Finding the pressure that gives LaB2ClO4 (P-1) a chosen band gap

For LaB2ClO4 (P-1), the band gap should reach 4.892 eV, within 0.020 eV. The task is to find the pressure at which this happens. Each run is a PBEsol calculation in VASP 6.6.1. Runs are possible only at the following settings: 0, 4, 8 and 12 GPa.

The first run, at 0 GPa, gives 4.638 eV. The first result, taken at the outermost setting, was under the target. The search can only move one way from there, so 8 GPa followed, giving 4.981 eV. The results at 0 GPa and 8 GPa are on opposite sides of the target. I therefore chose 4 GPa, which lies between them. The result is 4.883 eV. This is within the tolerance. The search is complete.